## Finding the thickness of a film with (10-10) faces that gives BN (wurtzite) a wanted ionisation energy

Calculations with RPBE in SIESTA are used to determine the thickness of a film with (10-10) faces at which the ionisation energy of BN (wurtzite) comes to 6.317 eV, within a tolerance of 0.020 eV. It should be kept in mind that the geometries come from a prior relaxation with PBEsol. A run is possible at each of 6.6, 8.8, 11 and 13.2 Å, and these are the only settings we can use.

Starting at 13.2 Å, we obtain 6.387 eV.

An extreme setting was used for the first run, and the value it produced is too high. This leaves settings on one side only, and the natural next step is 8.8 Å. That run gives 6.245 eV.

The results at 8.8 Å and 13.2 Å fall on either side of the target. A run at 11 Å, in between, yields 6.328 eV.

That is within the tolerance around the target of 6.317 eV, which brings the search to an end.